At what share of N replaced by C does the lattice parameter a of HfN (rock salt) reach 4.5557 Å, to within 0.0060 Å? We answer this with calculations using PET-OMAD-S in UPET. Only the settings 0, 25, 50, 75 and 100 % are open to calculation, and no values in between can be tried.

Our first calculation is made at 25 %. It gives 4.5233 Å.

Too low, then. One point says nothing about direction, so we add a run at 75 % and obtain 4.5805 Å.

Drawing a straight line through the last two results, we expect the target at roughly 53 %. We run at 50 %, the closest available setting, and obtain 4.5518 Å.

This meets the tolerance, and no further runs are needed.